The pressure required for a set effective hole mass in Ca2SiO4 (I4/mmm)

The task is to determine the pressure that brings the effective hole mass of Ca2SiO4 (I4/mmm) to 0.994 mₑ, allowing a deviation of 0.004 mₑ. Each run is an HSE06 calculation in VASP 6.6.1. Consider only 0, 4, 8 and 16 GPa, since runs at any other setting are not possible here.

At 0 GPa, the calculation yields 1.081 mₑ. The first value is too high, and it was obtained at an end of the range. Only one direction is left. Setting 8 GPa gives 1.051 mₑ. The value moved toward the target but did not reach it, so we continue to 16 GPa. The result is 0.996 mₑ. Result: 16 GPa, with 0.996 mₑ, which is within tolerance of the target 0.994 mₑ.